Among 11 crystals that contain barium, we search for a band gap of 2.69 eV, with a tolerance of 0.10 eV. The band gap is calculated for one candidate after another, with AM05 in Elk. The crystal structures were relaxed with PBEsol before these calculations.

We already know the mean atomic mass for all candidates. The table shows these values.

<table>
<tr><th>candidate</th><th>mean atomic mass (u)</th></tr>
<tr><td>Ba2ZrHfO6 (P4/mmm)</td><td>64.04</td></tr>
<tr><td>BaTiO3 (cubic perovskite)</td><td>46.64</td></tr>
<tr><td>BaLaAu10 (Pmmm)</td><td>187.16</td></tr>
<tr><td>BaSi2 (P6/mmm)</td><td>64.50</td></tr>
<tr><td>Ba2TiPbO6 (Fm-3m)</td><td>62.57</td></tr>
<tr><td>BaSr2O3 (P-3m1)</td><td>60.09</td></tr>
<tr><td>BaMoO3 (cubic perovskite)</td><td>56.26</td></tr>
<tr><td>BaF2 (fluorite)</td><td>58.44</td></tr>
<tr><td>BaTiO3 (Amm2)</td><td>46.64</td></tr>
<tr><td>BaIn (CsCl type)</td><td>126.08</td></tr>
<tr><td>BaLaAg10 (Pmmm)</td><td>112.91</td></tr>
</table>

Among crystals that contain barium, a higher mean atomic mass mostly goes with a smaller band gap. This is known from earlier results. It guided my choice.

First we calculate BaLaAg10. It gives 0.00 eV.

That value is too low. We move to a lower mean atomic mass and take BaF2, whose mean atomic mass is 58.44 u. The result is 7.06 eV.

The result is above the target. The next candidate should have a higher mean atomic mass. We choose BaSi2, at 64.50 u. It gives 0.00 eV.

The value is too low, so the next crystal needs a lower mean atomic mass. We try BaSr2O3 (60.09 u) and get 2.75 eV.

This result is within the tolerance, so the search is over. This is the crystal we wanted.